### How biaxial strain in the (0001) plane controls the c-axis Drude plasma energy of TiB2 (P6/mmm)

The task: find the biaxial strain in the (0001) plane at which the c-axis Drude plasma energy of TiB2 (P6/mmm) comes to 4.12 eV, within 0.03 eV. The runs use r2SCAN in the unnamed code. For this search, the available settings are -4.5, -3, -1.5 and 0 %. Values in between cannot be calculated.

At 0 %, the first run gives 3.57 eV. At the end of the range, the first run gave a value that is too low. That leaves settings on one side only. Next is -1.5 %, which gives 3.75 eV. A straight line through the last two runs reaches the target near -4.6 %. The closest available setting is -4.5 %. It gives 4.14 eV. It meets the tolerance. In total the search took three runs.